For Ga3Sb2As (I-4m2), the share of Ga replaced by Al is sought at which the mean nearest-neighbour distance equals 2.5576 Å to within 0.0010 Å. The calculations employ LDA and were run in VASP 6.6.1. It should be noted that results can be obtained only at 0, 16.7, 50, 83.3 and 100 %.

The initial run was made at 0 % and produced 2.5421 Å. The starting setting was the most extreme one available. Its value fell short of the target. Settings on the far side do not exist, so the search moved the other way. With 50 %, the value is 2.5490 Å. As the last step did not go far enough, though in the right direction, the next setting was 83.3 %. It produced 2.5582 Å. The result is within the tolerance, so no further runs are required. An interpolation between the runs indicates that a value of exactly 2.5576 Å corresponds to roughly 81.1 %.